Target volume per atom of Li8HfO6 (R-3): search over share of Li replaced by Na

The volume per atom of Li8HfO6 (R-3) is to reach 12.206 Å³, within 0.200 Å³, by choice of the share of Li replaced by Na. Runs use PBE in CP2K. Calculations can be run at 0, 12.5, 62.5 and 100 % only.

A first run at 12.5 % yields 9.743 Å³. The result lies below the target, and a single run gives no direction. The run at 100 % gives 13.251 Å³. A straight line through the last two runs reaches the target at about 74 %. The nearest available setting, 62.5 %, gives 12.190 Å³. The result is within the tolerance, and the search stops.